### Band gap among crystals that contain tellurium

The question here is which of 11 crystals that contain tellurium reaches a band gap of 2.657 eV, give or take 0.040 eV. We calculated the band gap one candidate at a time, using HSE06@PBE in GPAW. The structures we used were relaxed beforehand with a different method, PBE. The known mean atomic mass values of the candidates are these:

```
candidate	mean atomic mass (u)
K6MgTe4 (P6_3mc)	69.94
Cd4Te3S (P-43m)	108.06
Mg3Cd3Te5S (P31m)	90.02
Mg3CdTe2Se2 (Cmm2)	74.81
ZnCd2TeSeS (Pmm2)	88.14
Zn4CdTe4S (Imm2)	91.64
GaTlTeSe (Fmmm)	120.17
La2MgP2Te (P-6m2)	81.95
Mg3PbTe2Se2 (Pm)	86.66
NaSbTeSe (R3m)	87.83
Cd6Te5Se (P31m)	115.95
```

Previous results for crystals that contain tellurium suggest that the mean atomic mass and the band gap tend to move in opposite directions: a higher mean atomic mass mostly means a smaller band gap. We let this guide our choice.

First we calculated Mg3PbTe2Se2: 1.976 eV. That falls short of the target. Moving to a lower mean atomic mass, we tried K6MgTe4 at 69.94 u, which gives 2.648 eV. That is close enough, so this is the one.